# Share of W replaced by Nb as a means of adjusting the mean nearest-neighbour distance of Ta3W5 (Pmmm)

The aim was to find the share of W replaced by Nb that brings the mean nearest-neighbour distance of Ta3W5 (Pmmm) to 2.7717 Å, within 0.0020 Å. The calculations used r2SCAN in GPAW. No setting other than 0, 20, 60, 80 and 100 % is accessible to the calculations.

A first calculation at 80 % yielded 2.8239 Å. The result exceeded the target. A second run at 20 % was needed to see which way to move, and it gave 2.7782 Å.

The last change moved toward the target but fell short. A run further on, at 0 %, gave 2.7676 Å. No available setting meets the tolerance. The results for 0 % and 20 %, two adjacent settings, lie on either side of 2.7717 Å. The better of these is 0 %, giving 2.7676 Å. Interpolating linearly between them, the target would be reached at about 8 %.